We asked at which pressure the volume per atom of GaInSeS (P-6m2) reaches 23.0 Å³, to within 0.2 Å³, and answered this with PBE+D3(BJ) calculations in VASP 6.6.1. The setting can take only the values 0, 2, 4 and 6 GPa, and no other values were available for the calculations.

Starting at 0 GPa, we obtain 25.3 Å³. At this point the value is too high. It is known that pressure lowers the volume per atom. Following this, we chose 4 GPa, which gives 23.0 Å³. With this, the target of 23.0 Å³ is met within the tolerance, and the search is finished after two runs.